Which biaxial strain in the (0001) plane gives NaSrP (P-62m) a mean nearest-neighbour distance of 3.0061 Å, to within 0.0020 Å? Calculations with PBE in VASP are used to find out. Consider only -1, -0.5, 0, +0.5 and +1 %, since runs at any other setting are not possible here.

The run at 0 % returns 3.0225 Å. The value so far is too high. Since stretching a crystal usually moves its atoms apart, the next setting is -0.5 %. It gives 3.0140 Å. A linear estimate based on the last two runs gives about -0.96 %. At -1 %, the nearest available setting, the result is 3.0057 Å. Since this agrees with the target 3.0061 Å within the tolerance, the search stops here.